Finding the share of Al replaced by Ga that gives Al4PN3 (Pm) a target mean nearest-neighbour distance

This search asks at which share of Al replaced by Ga the mean nearest-neighbour distance of Al4PN3 (Pm) reaches 1.964 Å, within 0.002 Å. SevenNet-l3i5 calculations in SevenNet answer it. A run is possible at 0, 25, 50, 75 and 100 %, and at no setting in between or beyond.

The search begins at 75 %, which gives 1.987 Å. Too high, but one run leaves the direction unknown. We therefore run at 50 %, which yields 1.974 Å.

The last two runs, joined by a straight line, point to about 31 %. The closest available setting, 25 %, gives 1.963 Å. The result is close enough to the target, and no further run is needed.